For VNi3 (I4/mmm), we search for the pressure that gives a Fermi velocity of 2.82 ×10⁵ m/s, with a tolerance of 0.01 ×10⁵ m/s. The calculations use PBE in FLEUR. The settings we are able to run are 0, 4, 8 and 16 GPa, and no others.

Starting at 0 GPa, we obtain 2.64 ×10⁵ m/s.

The first run, at the outermost setting, gave a value that is too low. With that, the search can only move in one direction. Next comes 8 GPa, with a result of 2.73 ×10⁵ m/s.

From the last two runs, a linear estimate puts the target at roughly 16.0 GPa. We run at 16 GPa, as close as we can get, and obtain 2.81 ×10⁵ m/s.

The result lies within the tolerance, which completes the search.